Tuning the band gap of ZnCd3S4 (P-43m) by shear strain between [001] and [110]

Search over shear strain between [001] and [110] for ZnCd3S4 (P-43m). Target band gap: 2.100 eV within 0.005 eV. Each run is an LAK calculation in VASP 6.6.1. Relaxation of the structures preceded these runs and used PBEsol. Calculations can be done for 0, +1.5, +3 and +4.5 % and for no other settings.

The first run is at 0 %. It gives 2.206 eV.

Run one was at an extreme setting. The value was above the target. Only one direction is left to search. +3 % was tried next. Result: 2.137 eV.

By a straight line through the last two results, the target lies near +4.6 %. +4.5 % is the closest setting available. It yields 2.097 eV.

This is within the tolerance. The search ends here.